We look for a crystal with a density of 5.69 g/cm³, within 0.10 g/cm³. There are 11 crystals that contain antimony to choose from. Each candidate is calculated on its own, with PBEsol in VASP.

The mean atomic mass of each candidate is already known. It is listed below.

| candidate | mean atomic mass (u) |
|---|---|
| Ge2Sb2Te5 (P-3m1) | 114.09 |
| Al2SbP3 (R-3m) | 44.77 |
| In2SbAs (P1) | 106.58 |
| BaMgSbF (P4/nmm) | 75.60 |
| GaSb (CsCl type) | 95.74 |
| YSb (rock salt) | 105.33 |
| GeSbTe3 (R3m) | 115.44 |
| InSbH6 (Amm2) | 30.33 |
| Ga2SbP3 (P1) | 59.02 |
| Cd2Sb3As (C2) | 110.84 |
| MgSnSb2 (P-4m2) | 96.63 |

Which candidate comes next? For crystals that contain antimony, earlier results help. A higher mean atomic mass there mostly means a higher density.

We start with BaMgSbF. Its density comes out as 4.92 g/cm³.

This is too low. So we pick a crystal with a higher mean atomic mass: MgSnSb2, with 96.63 u. It gives 4.67 g/cm³.

The rule of thumb fails for MgSnSb2. Its result moved away from the target. So the mean atomic mass alone does not decide it. We go on. Since the value is below the target, GeSbTe3 follows, its mean atomic mass of 115.44 u being higher. It returns 6.64 g/cm³.

A straight line through the last two results reaches the target at a mean atomic mass of about 106.37 u. The nearest remaining candidate is In2SbAs, with 106.58 u. We get 5.63 g/cm³.

The search ends here, after four runs. This is the crystal we looked for.